## Finding the pressure that gives YCoIr4 (Cmmm) a target volume per atom

We look for the pressure at which YCoIr4 (Cmmm) has a volume per atom of 15.451 Å³, within 0.030 Å³, using PBEsol calculations in VASP. Calculations are available only at the following settings: 0, 2.5, 5 and 10 GPa.

A first calculation at 0 GPa yields 16.058 Å³. The value so far is too high. Since pressure lowers the volume per atom, the next run moves to 2.5 GPa, which gives 15.896 Å³.

A straight line through the last two runs reaches the target at about 9.4 GPa. The nearest available setting is 10 GPa, which gives 15.460 Å³. That falls within the tolerance, which ends the search. It took three runs in total.

All runs from this section are collected in the following table in the order they were carried out.

| pressure (GPa) | volume per atom (Å³) |
|---|---|
| 0 | 16.058 |
| 2.5 | 15.896 |
| 10 | 15.460 |